### Selection of a crystal with a chosen width of the top valence band from crystals of space group P6_3/mmc

This search runs through 8 crystals of space group P6_3/mmc to find a width of the top valence band of 1.5 eV, allowing 0.1 eV. Calculations with PBE+D3(BJ) in the unnamed plane-wave code are done for one crystal at a time. For all candidates, the mean atomic mass is known in advance. The values are as follows.

| candidate | mean atomic mass (u) |
|---|---|
| MoTe2 | 117.0 |
| BN | 12.4 |
| GaSe | 74.3 |
| InSe | 96.9 |
| WSe2 | 113.9 |
| MoS2 | 53.4 |
| GaS | 50.9 |
| WS2 | 82.7 |

Previous results for crystals of space group P6_3/mmc relate the two properties. Those with a higher mean atomic mass mostly have a smaller width of the top valence band, and this directs the choice.

GaS is calculated first and gives a width of the top valence band of 2.0 eV.

The value lies above the target. Next comes WS2, which has a higher mean atomic mass, namely 82.7 u, and gives 1.9 eV.

This is too high, so a crystal with a higher mean atomic mass is next: InSe, with 96.9 u. It gives 1.7 eV.

A straight line through the last two results puts the target at a mean atomic mass of about 111.1 u. Of the remaining candidates, WSe2 is nearest, with 113.9 u. It gives 1.5 eV.

The search is complete. This crystal is the one that was looked for.